For Ge7SnC4 (Cm), we search for the share of C replaced by Ga that gives a lattice parameter a of 13.619 Å within 0.020 Å. The runs use PBEsol in the unnamed code. Calculations are available only at 0, 8.33, 12.5 and 25 %.

The search begins at 25 %, with a result of 13.804 Å.
The search began at an end of the available settings. That result exceeds the target. The next candidate is 8.33 %, on the only side left. It yields 13.556 Å.
A linear estimate from the last two runs gives about 12.6 %. We run at 12.5 %, the closest setting, and obtain 13.622 Å.
This value is close enough to 13.619 Å. The search is complete after three runs.